Finding the pressure that gives ZrWMo4N6 (P3m1) a chosen lattice parameter a

The target is a lattice parameter a of 2.8405 Å for ZrWMo4N6 (P3m1), within 0.0010 Å. The setting to vary is the pressure. Each run uses PBEsol in VASP 6.6.1. The search is limited to the settings 0, 2, 4 and 8 GPa.

First run: at 0 GPa, the value is 2.8640 Å.

The value so far is too high. We know that pressure usually shortens the lattice parameters. The next setting is therefore 4 GPa. It gives 2.8519 Å.

A linear estimate puts the target at about 7.8 GPa. The closest setting we can use is 8 GPa. This yields 2.8404 Å.

The result is close enough to 2.8405 Å. No further run is needed.

Each run described above appears once in the next table. The rows follow the order of the calculations.

| pressure (GPa) | a (Å) |
|---|---|
| 0 | 2.8640 |
| 4 | 2.8519 |
| 8 | 2.8404 |